At which biaxial strain in the (0001) plane does Cu6PtIr3 (P-6m2) have a density of states near the Fermi level of 1.01 states/eV per atom, within 0.01 states/eV per atom? To find out, we run PBEsol calculations in the unnamed plane-wave code at several settings. Here the available settings are -2.4, -1.2, 0, +1.2 and +2.4 %, and results exist for no others.

Starting at 0 %, the result is 0.94 states/eV per atom. Since the result is too low and a single point gives no direction, a second run at +2.4 % is needed. It yields 1.01 states/eV per atom. Since this lies within the tolerance of the target value, we stop here, having made two runs in total.